Among 12 crystals of space group R3m, we look for one whose formation energy comes to -2.67 eV/atom, allowing 0.09 eV/atom. The formation energy is obtained with PBE in VASP, candidate by candidate. For every candidate the mean nearest-neighbour distance is already known from earlier calculations. The table below collects these values.

```
candidate     mean nearest-neighbour distance (Å)
Hf4VCN4                                      2.23
Zr2NiPtSn2                                   2.68
Al6GaP7                                      2.38
Y2Ni3SbCl                                    2.51
Zr3Ti4N7                                     2.19
ZnCd2HgSe2S2                                 2.53
KTaO3                                        2.15
Cd2TeSe                                      2.73
Mg2Zn2SnO5                                   2.03
MgHfTiPbO6                                   2.01
TiTaVC                                       2.32
AlIn6As7                                     2.63
```

In the search that follows, one guide is the trend seen earlier for crystals of space group R3m: where the mean nearest-neighbour distance is larger, the formation energy is mostly higher as well.

The search starts with Zr3Ti4N7. Its formation energy is -1.70 eV/atom. Above the target as it is, this result calls for a crystal with a smaller mean nearest-neighbour distance. The choice falls on MgHfTiPbO6, with 2.01 Å, which gives -2.59 eV/atom. The crystal sought is therefore this one, found within the tolerance of the target after two runs.